One candidate at a time, the band gap of 12 crystals of two elements is calculated with BLYP in Quantum ESPRESSO until one lies within 0.30 eV of 6.74 eV. Structures used here come from an earlier relaxation with r2SCAN. Already known for all candidates, the mean atomic mass is listed below.

```
candidate     structure  mean atomic mass (u)
SiO2             C222_1                  20.0
CoSi              P2_13                  43.5
CdAs2            I4_122                  87.4
Li2S       antifluorite                  15.3
TaN              I4_1md                  97.5
Nb2C          CdI2 type                  65.9
HgAs2            I4_122                 116.8
SiO2             P6_222                  20.0
VO                P-62m                  33.5
RuB2               Pmmn                  40.9
MgTe          NiAs type                  76.0
B2O3             Cmc2_1                  13.9
```

The choice draws on earlier results for crystals of two elements: those with a higher mean atomic mass mostly show a smaller band gap.

1. For VO, the first candidate, the band gap comes out as 0.00 eV.
2. Too low. Next comes Li2S, whose mean atomic mass is lower, at 15.3 u, and its result is 3.62 eV.
3. With the result too low, B2O3 (Cmc2_1) is chosen for its lower mean atomic mass of 13.9 u. It yields 8.76 eV.

Based on the results so far and the selection rule, the crystal sought should have a mean atomic mass between 13.9 u and 15.3 u. None of the candidates not yet tried lies there, so the search closes after three runs without a match. The closest computed value belonged to B2O3 (Cmc2_1): 8.76 eV.